## Reaching a wanted density in InGe2SbTe5 (Cm): a scan of the biaxial strain in the (100) plane

Calculations with PBE in Quantum ESPRESSO are used to find the biaxial strain in the (100) plane at which InGe2SbTe5 (Cm) has a density of 5.306 g/cm³, to within 0.020 g/cm³. The choice is limited to 0, +1.5, +3 and +4.5 %, because runs were possible only at these settings.

The first run, at 0 %, gives 5.767 g/cm³. Up to this point the value was too high. It is known that stretching a crystal usually lowers its density, so the search moved to +1.5 % and obtained 5.618 g/cm³. A straight line through the last two runs reaches the target at about +4.6 %. The nearest available setting is +4.5 %, which gives 5.301 g/cm³. This meets the target within the tolerance, which ended the search.